The aim here is to find the biaxial strain in its plane at which Bi2Te2Se (single layer) has a mean nearest-neighbour distance of 3.0553 Å, within 0.0010 Å. The mean nearest-neighbour distance was calculated with PET-MAD-S 1.6 in UPET. Only the settings -0.8, 0, +0.8 and +1.6 % are accessible in these calculations.

The search begins at 0 %, with a result of 3.0618 Å. Our value is too high. We know that stretching a crystal usually moves its atoms apart, so the next setting to try is -0.8 %, and it yields 3.0551 Å. The result falls within the tolerance, which completes the search after two runs. If one interpolates between the runs, 3.0553 Å is reached exactly at roughly -0.776 %.